## A screen of films with (010) faces by electron affinity

Which of 12 films with (010) faces has an electron affinity of 2.9 eV, within 0.1 eV? This is answered by calculating the electron affinity of one candidate at a time, with HSE06@PBE in GPAW 26.7.0. The crystal structures had been relaxed with PBEsol before these calculations were made.

Listed below is the band gap for each candidate, known from calculations carried out earlier.

```
candidate,crystal structure,film,band gap (eV)
Ge2SnC3(010),Imm2,"20.0 Å, H-capped",2.4
Ge4Sn2Te3Se3(010),Cm,6.3 Å,0.9
AlGaInN3(010),Cm,9.7 Å,2.4
GaAgSeS(010),Cc,12.3 Å,2.3
SrSiN2(010),P2_1/c,3.6 Å,2.6
GaInN2(010),Cm,6.7 Å,1.8
TaAlO4(010),C2/c,5.0 Å,4.8
TeO2(010),P2_12_12_1,9.9 Å,4.1
MgCdSe2(010),Pmn2_1,8.5 Å,3.0
AlGa2As3(010),Cm,18.1 Å,1.5
MgZn2SnO4(010),–,"11 Å, Sn at the surface",2.9
Al2AsP(010),Pmc2_1,6.8 Å,2.1
```

Within films with (010) faces, previous results show an opposite trend between the two properties: as the band gap increases, the electron affinity mostly decreases. The next candidate is chosen with this in mind.

AlGaInN3(010) is calculated first, with a result of 4.0 eV. To bring the result down, the search picks a crystal with a larger band gap: TeO2(010) (4.1 eV). It gives 2.3 eV. That is below the target. The next candidate therefore has a smaller band gap: MgCdSe2(010), at 3.0 eV, which gives 3.7 eV. The search ends here without a match. Judging by the results so far and by the rule that guided the search, the wanted crystal should have a band gap between 3.0 eV and 4.1 eV, but none of the untried candidates lies in that range. The closest result was that of TeO2(010), at 2.3 eV.